**Control of the density of AlCu2Ag (F-43m) by pressure**

The question was at which pressure the density of AlCu2Ag (F-43m) comes to 7.580 g/cm³, within 0.020 g/cm³. We answered it with EAM calculations in LAMMPS 22 Jul 2025. Only the settings 0, 1.5, 3 and 6 GPa can be computed.

We started at 6 GPa and obtained 7.894 g/cm³. So far the result is too high. It is known that pressure raises the density. The search therefore moves to 1.5 GPa. There the value is 7.582 g/cm³. This lies within the tolerance of the target value. No further runs are needed.